# Search among crystals of space group Cm for a specified value of the bulk modulus

Which of 16 crystals of space group Cm has a bulk modulus of 71 GPa, to within 2 GPa, is determined by calculating one candidate after another with PET-MAD-S 1.6 in UPET. For each candidate, the mean nearest-neighbour distance has been obtained in earlier calculations. These values are collected in the table below.

| candidate | mean nearest-neighbour distance (Å) |
|---|---|
| YGa2N3 | 1.99 |
| Ga2In3Sb4As | 2.65 |
| Si7Ge5 | 2.38 |
| Al2Ga3InSb6 | 2.67 |
| Si7Ge2Sn3C2 | 2.18 |
| AlGa4P4N | 2.19 |
| Al3Ga3BiSb3As2 | 2.55 |
| Sn2Pb4TeSe2S3 | 2.86 |
| Al4GaSbP4 | 2.40 |
| Ge7Pb3 | 2.57 |
| Zn2Cd3Se2S3 | 2.44 |
| Al6SbAsP4 | 2.40 |
| Si2Sn | 2.43 |
| Ge4Sn3Te6Se | 2.86 |
| Ga5SbAs2P2 | 2.41 |
| Al6Sb5As | 2.61 |

The choice of the next candidate was guided by earlier results for crystals of space group Cm, according to which the bulk modulus mostly falls as the mean nearest-neighbour distance rises.

A first calculation is performed for Ge7Pb3 and yields a bulk modulus of 48 GPa. Since the value is too low, the search moves to a smaller mean nearest-neighbour distance. For Si7Ge5, with 2.38 Å, 80 GPa is obtained. Based on a straight line through the last two values, the target lies at a mean nearest-neighbour distance of approximately 2.43 Å. The closest candidate not yet calculated is Si2Sn, at 2.43 Å, and its result is 66 GPa. This result is too low, so a crystal with a smaller mean nearest-neighbour distance is taken next: Al4GaSbP4, with a mean nearest-neighbour distance of 2.40 Å. It gives 71 GPa. This crystal is thus the one sought, and no further candidates were calculated. In total, four runs were made.